## Searching crystals that contain nickel for a given mean nearest-neighbour distance

Task: search 11 crystals that contain nickel for a mean nearest-neighbour distance of 2.3850 Å within 0.0200 Å, running SevenNet-0 in SevenNet for one candidate at a time. Each candidate's mean atomic mass is available from the start:

```
candidate       structure  mean atomic mass (u)
YNiSb        half-Heusler                    90
Ti2Co5NiMo2        P4/mmm                    64
Ni8Si3Ge5              Pm                    57
Ni3IrSi2            P-3m1                    71
CoNi2RuSi8             Cm                    42
MnCoNi5Ir            Pmmm                    75
MnNi            CsCl type                    57
CoNiSi4              C2/m                    38
Ba2NiMoO6           Fm-3m                    53
Co2Ni           CdI2 type                    59
La2ZnNiSb4          P-4m2                   111
```

For crystals that contain nickel, earlier results show that those with a higher mean atomic mass mostly have a larger mean nearest-neighbour distance, so the choice follows mean atomic mass. The first candidate is CoNi2RuSi8, with a mean nearest-neighbour distance of 2.3209 Å. The result is below the target, so we move to a higher mean atomic mass and take Ba2NiMoO6, at 53 u. Result: 2.1635 Å. With Ba2NiMoO6, the result departs from the target despite the rule of thumb. Mean atomic mass is therefore not everything, and we proceed. To bring the value up, we choose a higher mean atomic mass. Ni3IrSi2 has 71 u and gives 2.3731 Å. Ni3IrSi2 gives 2.3731 Å, close enough to 2.3850 Å. Three runs were needed.